Using VASP with PBE, we search for the biaxial strain in the (010) plane at which the mean nearest-neighbour distance of AlGa5Sb3N3 (Pm) comes to 2.184 Å within 0.001 Å. The choice is restricted to the settings -1, 0, +1 and +2 %, since runs are possible at these values only.

The first run, at 0 %, gives 2.177 Å.

So far the value is too low. Since stretching a crystal usually moves its atoms apart, the next run moves to the side that this points to, with +1 %, and gives 2.181 Å.

A linear estimate from the last two results puts the target near +1.8 %. We therefore run at +2 %, the closest available setting, and obtain 2.184 Å.

With the result inside the tolerance around the target of 2.184 Å, the search is complete.